The task is to find, among 12 crystals of space group P3m1, a crystal with a density of states near the Fermi level of 0.366 states/eV per atom within 0.030 states/eV per atom. We calculate one candidate after another with vdW-DF, using SIESTA 5.4.2. For the geometry, we rely on a prior relaxation with PBEsol.

The table below lists the known mean atomic mass of each candidate.

```
candidate  mean atomic mass (u)
CoNiRuSi6                    43
CoNiWSi6                     52
CoNiGe                       63
WMoC                         97
Co3Ni4Cu3                    60
Si3Ge2C                      40
CoNiIrSi6                    53
CoNiOsSi6                    53
InCoNi                       77
CoNiSi                       49
TiSi2SnC2                    41
CoNiSn                       79
```

Earlier results for crystals of space group P3m1 show that those with a higher mean atomic mass mostly have a higher density of states near the Fermi level. I use this to guide the choice.

1. The first candidate is CoNiSi, and its density of states near the Fermi level is 0.722 states/eV per atom.
2. To bring the result down, we look for a crystal with a lower mean atomic mass. Si3Ge2C, at 40 u, gives 0.098 states/eV per atom.
3. A linear estimate from the last two results points to a mean atomic mass of about 44 u. CoNiRuSi6 comes closest among those left, with 43 u, and gives 0.354 states/eV per atom.

This ends the search: CoNiRuSi6 gives 0.354 states/eV per atom, close enough to the target, after three runs.